For PbTiO3 (I4/m), we search for the biaxial strain in the (001) plane that yields a volume per atom of 16.19 Å³, allowing a deviation of 0.04 Å³. Each trial is a calculation with SevenNet-l3i5 in SevenNet. The calculations, however, can only be carried out at 0, +1.2, +2.4 and +3.6 %, and at no other settings.

Starting at 0 %, we obtain 15.37 Å³. The result up to this point is too low. It is known that stretching a crystal usually gives it more volume, so the setting has to be shifted accordingly, and with +1.2 % the calculation gives 15.64 Å³. Drawing a straight line through the two latest results, we expect the target near +3.6 %. We therefore run at +3.6 %, the closest setting available, and obtain 16.20 Å³. This meets the target of 16.19 Å³ within the tolerance, and so the search is finished.